At what pressure does the mean nearest-neighbour distance of Pd2Ge (P6_3/mmc) come to 2.537 Å? A result within 0.003 Å is accepted, and each run is made with PET-OMAD-S in UPET 0.3.1. It is assumed that runs are possible at 0, 3, 6 and 12 GPa and at no other settings.

The search is begun at 12 GPa, where 2.515 Å is found. It is known that pressure usually brings the atoms closer together. With the current value too low, the setting is therefore moved to 6 GPa, and 2.539 Å is obtained. The target of 2.537 Å is thus met within the tolerance, and the search is complete after two runs.